### Search for a target maximum zone-centre phonon frequency without LO shift among crystals of space group F-43m

From a set of 11 crystals of space group F-43m, a crystal with a maximum zone-centre phonon frequency without LO shift of 191 cm⁻¹, within 30 cm⁻¹, is to be found. For this, PET-OMat-S calculations in UPET are carried out on one candidate after another.

For all candidates, the mean atomic mass is available beforehand, as listed below.

| candidate | mean atomic mass (u) |
|---|---|
| SrZrVPbO6 | 53 |
| NaLaTaFeO6 | 49 |
| InAuPdBi | 157 |
| CoRe2Si | 115 |
| CaNbCrPbO6 | 49 |
| SrCaTaRuO6 | 51 |
| Mn4GeS8 | 42 |
| LaGdPd4 | 120 |
| TiInFeCo | 69 |
| HfTiFe4 | 75 |
| TiCo4W | 78 |

In earlier results for crystals of space group F-43m, the mean atomic masses and maximum zone-centre phonon frequencies without LO shift mostly move in opposite directions: a higher mean atomic mass goes with a lower maximum zone-centre phonon frequency without LO shift. The search draws on this.

The first crystal taken up is SrZrVPbO6, and its maximum zone-centre phonon frequency without LO shift is found to be 801 cm⁻¹.

As the value is too high, a candidate with a higher mean atomic mass is selected, namely LaGdPd4, with 120 u. Its result is 232 cm⁻¹.

Since the value exceeds the target, the next candidate should have a higher mean atomic mass. The calculation for InAuPdBi, whose mean atomic mass is 157 u, gives 98 cm⁻¹.

This concludes the search without a suitable crystal. The computed values, read together with the search rule, indicate that the wanted mean atomic mass lies between 120 u and 157 u. The list of untried candidates contains none in that range. The nearest result was 232 cm⁻¹, found for LaGdPd4.